The biaxial strain in the (0001) plane that gives KZn2BCl2O3 (R32) a chosen in-plane stress

We seek the biaxial strain in the (0001) plane for which the in-plane stress of KZn2BCl2O3 (R32) equals 0.90 GPa within 0.20 GPa. The calculations are done with PBEsol using VASP. The set of possible settings was limited to -1.6, -0.8, +0.8 and +1.6 %.

The starting point is +1.6 %. It gives 1.75 GPa.

The value obtained so far is too high. Since more stretching needs more tensile stress, the search moves to -0.8 %. This run gives -0.87 GPa.

Fitting a straight line to the last two runs points to about +0.82 %. We take +0.8 % as the nearest option. The result is 0.84 GPa.

This value meets the target of 0.90 GPa within the tolerance. The search is complete.